Searching crystals that contain strontium for a wanted formation energy

The task here is to pick out, from 13 crystals that contain strontium, one with a formation energy of −3.285 eV/atom to within 0.030 eV/atom. The formation energy is calculated one crystal after another, using RPA@r2SCAN in VASP. Before these calculations, the structures had been relaxed with HSE06.

For reference, the mean atomic mass of each candidate, known beforehand:

```
candidate,mean atomic mass (u)
SrO (P6_3/mmc),51.81
SrCaSn2O6 (P4/mmm),46.11
SrTaNO2 (P4mm),62.91
SrZrAl2O6 (R32),32.88
Sr2TiSnO6 (Fm-3m),43.78
Sr2NbAlO6 (Fm-3m),39.11
Sr2TiSnO6 (I4/m),43.78
SrCaO2 (P4/mmm),39.92
SrGeO3 (cubic perovskite),41.65
Sr3CaO4 (Pm-3m),45.87
SrO (rock salt),51.81
SrCaTiPtO6 (I-4),46.66
Sr2MgS3 (P-3m1),49.29
```

For crystals that contain strontium, previous results show the formation energy is mostly higher where the mean atomic mass is higher. We use this to pick the next candidate.

Starting with Sr2TiSnO6 (I4/m), the calculated formation energy is −2.965 eV/atom. Too high. Going to a lower mean atomic mass, I picked Sr2NbAlO6 (39.11 u), which gives −3.295 eV/atom. That is the one. Finished after two runs.